# Search among single layers for a target ionisation energy

This search looks among 10 single layers for an ionisation energy of 6.8 eV, within 0.1 eV, calculating one candidate at a time with rSCAN in GPAW. Each candidate's band gap, known from earlier calculations, is given in the following table.

| candidate | band gap (eV) |
|---|---|
| CdI2 | 2.9 |
| GaS | 2.8 |
| AlN | 3.4 |
| AlBP2 | 1.9 |
| ZnCdF4 | 4.6 |
| HfTeSe | 0.3 |
| TiS2 | 0.3 |
| AlBAs2 | 1.8 |
| MgI2 | 4.3 |
| AlBSb2 | 0.9 |

The choice is guided by earlier results for single layers: those with a larger band gap mostly have a higher ionisation energy.

The first candidate is AlBSb2, with an ionisation energy of 5.0 eV. CdI2 follows, as its band gap of 2.9 eV is larger and the last result was too low. The result is 6.7 eV. The search is complete, since this crystal's result is within the tolerance.